## Adjusting the pressure to obtain a chosen lattice parameter a for Cd5Se2S3 (R3m)

At which pressure does the lattice parameter a of Cd5Se2S3 (R3m) come to 4.11 Å, within 0.01 Å? This is determined here by calculations with PBEsol, carried out in VASP 6.6.1. Runs can be performed at 0, 2, 4 and 8 GPa, and at no settings in between.

A first calculation at 0 GPa returns 4.19 Å.

At this point the result is too high. It is known that pressure usually shortens the lattice parameters. This points the search toward 2 GPa, where the value is 4.15 Å.

According to a straight line through the previous two runs, the target lies at about 4.0 GPa. At 4 GPa, the setting closest to this, the calculation gives 4.11 Å.

Since this falls within the tolerance, the search is finished.